Using MACE-MPA-0 in MACE 0.3.16, we search for the pressure that gives CaTi2PbO6 (P4mm) a density of 6.246 g/cm³, within 0.040 g/cm³. The choice is limited to 0, 2.5, 5, 7.5 and 10 GPa, because runs were possible only at these settings.

We start at 0 GPa, which gives 5.336 g/cm³.
Up to this point the value was too low. It is known that pressure raises the density, so the search moved to 5 GPa and obtained 6.068 g/cm³.
The last step went the right way but not far enough, so the next run is at 7.5 GPa, further on. It gives 6.177 g/cm³.
A straight line through the last two runs reaches the target at about 9.1 GPa. The nearest available setting is 10 GPa, which gives 6.271 g/cm³.
This meets the target within the tolerance, which ended the search.

The complete set of runs, in the order in which they were made, is shown in the table below.

| pressure (GPa) | density (g/cm³) |
|---|---|
| 0 | 5.336 |
| 5 | 6.068 |
| 7.5 | 6.177 |
| 10 | 6.271 |